Among 11 crystals that contain indium, we look for one with an elastic constant C44 of 25.88 GPa, within 3.00 GPa. We calculate candidates one by one with PBEsol in the unnamed plane-wave code.

The next table collects the volume per atom for each candidate, as found in earlier calculations.

```
candidate,volume per atom (Å³)
La6InAg (P-6m2),29.7
ScZnInO4 (R3m),12.5
In2Au (CdI2 type),22.5
Sc2AlIn2N5 (R3m),11.2
AlIn4N5 (R3m),14.5
YSc2InN4 (I4/mmm),12.4
MnGaInTe4 (I-4),31.5
TiInN2 (P4/mmm),11.1
In6SbAs3P2 (P3m1),28.2
YAlIn2O6 (R3),11.8
ScInO3 (R32),12.2
```

Earlier results on crystals that contain indium point to a trend: where the volume per atom is larger, the elastic constant C44 is mostly lower. This trend guides the choice.

1. Our first choice, TiInN2, yields 93.97 GPa.
2. We need a lower value, so we choose In6SbAs3P2, with a larger volume per atom of 28.2 Å³. Its result is 21.31 GPa.
3. That is too low, so we turn to a crystal with a smaller volume per atom: In2Au, with 22.5 Å³. It gives 21.52 GPa.
4. The result falls short, so we pick AlIn4N5, whose volume per atom is smaller at 14.5 Å³. We obtain 48.73 GPa.

With a target of 25.88 GPa, the results and the search rule bound the volume per atom below by 14.5 Å³ and above by 22.5 Å³. No untried candidate lies within these bounds, so the search stops after four runs without a result. The closest result is that of In2Au, 21.52 GPa.